### Band gap of crystals that contain sulfur: search for a target value

The task is to find which of 12 crystals that contain sulfur has a band gap of 2.33 eV, within 0.09 eV. The band gap is calculated for one candidate at a time with r2SCAN in VASP 6.6.1.

Values of formation energy for each candidate, from earlier calculations, are listed below.

| candidate | structure | formation energy (eV/atom) |
|---|---|---|
| Ag10SbPS8 | Cm | -0.1676 |
| Cs2Y2S3O | Pm | -2.2965 |
| La3AgGeS7 | P6_3 | -1.7832 |
| SrSnS3 | P6_3mc | -1.0980 |
| SiGeSe2S2 | C2 | -0.4930 |
| Mg3Cu2P2S | P4/mmm | -0.6495 |
| BaZnSO | Cmcm | -2.0749 |
| Ge6Te2SeS3 | C2/m | -0.0745 |
| ZnIn4As4S | R3m | -0.4519 |
| Mg3HgS4 | P3m1 | -1.2862 |
| Hg4TeSeS2 | P3m1 | -0.1743 |
| TiS2 | I-42d | -1.2590 |

Earlier results show that band gaps of crystals that contain sulfur mostly fall as their formation energies rise. The choice of candidates follows this.

The search starts with Mg3Cu2P2S, which gives 0.00 eV. The result falls short of the target. The next candidate has a lower formation energy: Cs2Y2S3O (-2.2965 eV/atom), which gives 2.34 eV. This meets the target of 2.33 eV, so the search ends with this crystal after two runs.